Setting pressure so that CoNi2Si6 (I4/mmm) has the wanted volume per atom

Question: at which pressure does the volume per atom of CoNi2Si6 (I4/mmm) reach 12.42 Å³, within 0.02 Å³? Answered with PBEsol calculations in VASP 6.6.1. Only the settings 0, 1.5, 3, 4.5 and 6 GPa are open for runs.

Initial setting 0 GPa gives 12.73 Å³. Current value: too high. It is known that pressure lowers the volume per atom. This points to 1.5 GPa as the next setting, and it gives 12.62 Å³. From a linear estimate, the target lies at about 4.2 GPa. Running the nearest setting, 4.5 GPa: 12.42 Å³. That is near enough to 12.42 Å³, so the search ends after three runs.